**Which biaxial strain in the (001) plane gives the wanted volume per atom for CoCuAg2 (Pmm2)**

The volume per atom of CoCuAg2 (Pmm2) should come to 14.84 Å³, within 0.04 Å³. The question is which biaxial strain in the (001) plane achieves this. Runs with PET-OMat-S in UPET are used to find out. Settings are fixed in advance. They are -3, -1.5, 0, +1.5 and +3 %, and runs are possible at these only.

The search starts at 0 %. The result is 14.77 Å³. The value so far is too low. It is known that stretching a crystal usually gives it more volume. The next setting is therefore +3 %. It gives 15.16 Å³. The target falls between the values at 0 % and +3 %. The next run goes in between, at +1.5 %. The result is 14.95 Å³. Settings 0 % and +1.5 % are adjacent. One result lies above 14.84 Å³ and the other below. Neither falls within the tolerance. The search stops here. The nearest result is 14.77 Å³, from 0 %. A straight-line estimate for the target is about +0.6 %.